The aim is to find the strain along [0001] under uniaxial stress at which the volume per atom of WC (WC type) reaches 10.33 Å³, within 0.01 Å³. Calculations with PBEsol in the unnamed code are used. Results can be obtained for -2.4, -1.2, 0, +1.2 and +2.4 %, but not for intermediate or other settings.

The first run, at 0 %, gives 10.29 Å³.

The result so far is too low. The search continues on the side indicated by the fact that stretching a crystal usually gives it more volume, with +2.4 % giving 10.44 Å³.

A straight line through the last two runs reaches the target at about +0.6 %. The nearest available setting, +1.2 %, gives 10.36 Å³.

Settings 0 % and +1.2 % are neighbours, and their results lie on either side of the target, 10.33 Å³. Neither is within tolerance, so no setting qualifies. The closest result is 10.36 Å³, for +1.2 %, and a straight line between the two reaches the target at about +0.7 %.